The objective was an electron affinity of 1.119 eV, within 0.100 eV, from one of 13 films that contain oxygen. Candidates were calculated one after another in GPAW 26.7.0 with PBE0@PBE. All calculations used structures previously relaxed at the LDA level. The band gap of each candidate was already known from earlier calculations and is listed below.

| candidate | crystal structure | film | band gap (eV) |
|---|---|---|---|
| Mg3ZnO4(11-20) | P3m1 | 6.4 Å | 4.93 |
| ZrHfO4(010) | Pmmn | 5.3 Å | 4.98 |
| Ge3Se2O4(101) | – | 7 Å, Se at the surface | 2.01 |
| InHO2(100) | Pmn2_1 | 4.9 Å | 4.00 |
| GeO2(101) | – | 7 Å, O at the surface | 3.55 |
| YTaO4(010) | P2/c | 16.1 Å | 6.90 |
| SnSiO4(010) | Cmmm | 6.4 Å | 4.31 |
| Ta2O5(010) | Cmmm | 13.0 Å | 3.48 |
| HfGeO4(100) | Cmmm | 6.5 Å | 4.34 |
| SiGeO4(100) | Pmn2_1 | 4.1 Å | 2.90 |
| Mg2ZnCdO4(11-20) | P3m1 | 8.2 Å | 3.89 |
| ZnO(100) | P4_2/mnm | 11.1 Å | 3.55 |
| Si4SeO7(110) | – | 12 Å, Se at the surface | 4.52 |

The choice was guided by earlier results for films that contain oxygen, among which a larger band gap mostly went with a smaller electron affinity.

ZnO(100) was calculated first. Its electron affinity came out at 3.976 eV.

With the result too high, the search moved to a larger band gap: ZrHfO4(010) (4.98 eV), which gave 1.077 eV.

The result met the target of 1.119 eV within the tolerance, so this was the crystal being sought.